Determination of the strain along [001] under uniaxial stress that gives Nb2Mo2Te3Se5 (Pm) the required volume per atom

The strain along [001] under uniaxial stress is varied until the volume per atom of Nb2Mo2Te3Se5 (Pm) equals 22.20 Å³ to within 0.02 Å³. Each run is a calculation with PBE+D3(BJ) in VASP 6.6.1. Runs can be carried out at -1.6, -0.8, 0, +0.8 and +1.6 % only.

Starting at 0 %, the value obtained is 22.08 Å³. At this stage the result is too low. It is known that stretching a crystal usually gives it more volume. The search therefore moves to +1.6 %, where the calculated value is 22.31 Å³. A straight line through the last two runs reaches the target at about +0.83 %. The nearest available setting is +0.8 %, which gives 22.20 Å³. The deviation from 22.20 Å³ is within the tolerance. The search is therefore complete after three runs.